At which biaxial strain in the (001) plane does MgO (rock salt) have a minimum direct gap of 4.426 eV, to within 0.030 eV? We address this with PBEsol calculations in FLEUR. The set of possible settings was limited to -2.4, -1.2, 0, +1.2 and +2.4 %.

At 0 %, the calculation yields 4.602 eV. This is too high. One run does not show which direction to go, so a second run is made at -2.4 %. It gives 4.863 eV. The last two runs suggest, on a straight line, a setting of about +1.6 %. The closest available choice is +1.2 %, which gives 4.427 eV. The tolerance is met, and the search stops after three runs.